Using the unnamed code and PBE, the volume per atom of 13 crystals that contain tin is calculated one candidate at a time until a value of 22.13 Å³ within 0.50 Å³ is found.

For every candidate, the mean atomic mass is available in advance, as listed here.

| candidate | mean atomic mass (u) |
|---|---|
| MgCdSn2O6 (R3) | 47.0 |
| Ni3Cu3Sn2 (R-3m) | 75.5 |
| SiSn2C5 (R3m) | 40.7 |
| Zr5AuSn3 (P6_3/mcm) | 112.1 |
| TiFe2SnH2 (Amm2) | 46.7 |
| CuAuSnBi (P3m1) | 147.1 |
| Si4GeSn3 (Fmm2) | 67.6 |
| SnO2 (P4_2/mnm) | 50.2 |
| SiGe2Sn (Imm2) | 73.0 |
| Ge2Sn5C5 (Cm) | 66.6 |
| Ge2SnS3 (C2/m) | 60.0 |
| Si4GeSnC2 (Pm) | 41.0 |
| ZnNiSn2 (P-3m1) | 90.4 |

Earlier results for crystals that contain tin show that those with a higher mean atomic mass mostly have a larger volume per atom. For crystals that contain tin, this is used to guide the choice.

For Si4GeSn3, the first candidate, a volume per atom of 26.16 Å³ is obtained.

A lower mean atomic mass is sought because the last value is too high. The candidate MgCdSn2O6 (47.0 u) is taken and gives 12.55 Å³.

From a straight line through the two most recent points, a mean atomic mass of about 61.5 u is expected to meet the target. Among those left, Ge2SnS3 (60.0 u) is nearest, and its result is 21.91 Å³.

This crystal is therefore the one sought, and the search ends after three runs.